The search covers 8 crystals of two elements. Target: a density of 4.6 g/cm³, within 0.2 g/cm³. Each run is one revPBE calculation in GPAW for one candidate.

The mean atomic mass is already known for each candidate. The table lists it.

```
candidate    structure  mean atomic mass (u)
SnO2          P4_2/mnm                    50
NbC          rock salt                    52
SiC           wurtzite                    20
TiC            WC type                    30
GaF        zinc blende                    44
ZrS          rock salt                    62
NiSi2         fluorite                    38
InPd         rock salt                   111
```

We use a trend from earlier results. In crystals of two elements, the density is mostly higher when the mean atomic mass is higher.

For SnO2, the first candidate, the density is 6.6 g/cm³.

Above the target. Next candidate: SiC, with a lower mean atomic mass of 20 u. Result: 3.1 g/cm³.

A straight line through the last two results reaches the target at a mean atomic mass near 33 u. The closest candidate still left is TiC (30 u), which gives 4.5 g/cm³.

Done. TiC has 4.5 g/cm³, close enough to 4.6 g/cm³. In total: three runs.